The task here is to find the strain along [010] under uniaxial stress at which the volume per atom of Zr4CuAg (C2/m) comes to 19.773 Å³, within 0.005 Å³. We answer it by calculation with PET-OMAD-S in UPET. Calculations are available only at the following settings: 0, +0.75, +1.5 and +2.25 %.

We begin at 0 % and obtain 19.685 Å³.

It helps here to recall that stretching a crystal usually gives it more volume. The value obtained so far is too low, so the next run uses +1.5 %, on the side this indicates, and yields 19.750 Å³.

By a linear estimate from the two latest runs the target lies at about +2.03 %, so the next run is made at +2.25 %, the nearest setting available. It gives 19.776 Å³.

The run at +2.25 %, giving 19.776 Å³, meets the target of 19.773 Å³. In all, three runs were needed.